## Screening crystals of three elements for a target maximum zone-centre phonon frequency without LO shift

One at a time, candidates from 12 crystals of three elements are calculated with PBE in GPAW, until one shows a maximum zone-centre phonon frequency without LO shift of 482.96 cm⁻¹ within 10.00 cm⁻¹.

The following values of bulk modulus come from earlier calculations on the candidates.

| candidate | structure | bulk modulus (GPa) |
|---|---|---|
| Al2BiAs | P-4m2 | 50 |
| WSiC2 | P6_3mc | 221 |
| MgNiF4 | Cmmm | 99 |
| Ga2SbAs | P3m1 | 52 |
| LiGaS2 | I-42d | 45 |
| Si3GeSn2 | P3m1 | 60 |
| Ga2InSb3 | Imm2 | 42 |
| Sc3AlC | Pm-3m | 102 |
| LiInTe2 | I-42d | 24 |
| MgZnO2 | P4/mmm | 160 |
| AlGa5As6 | Cm | 64 |
| Cu4Br3Cl | Pm-3m | 53 |

The choice is guided by a trend seen in earlier results for crystals of three elements: those with a higher bulk modulus mostly show a higher maximum zone-centre phonon frequency without LO shift.

The calculation for AlGa5As6, the first candidate, gives 340.61 cm⁻¹.

Too low, so Sc3AlC is tried next, with a higher bulk modulus of 102 GPa. Its result is 453.20 cm⁻¹.

Since the value is too low, the search turns to a higher bulk modulus, choosing MgZnO2 (160 GPa). It gives 483.56 cm⁻¹.

That matches the target of 482.96 cm⁻¹, and the search stops with this crystal.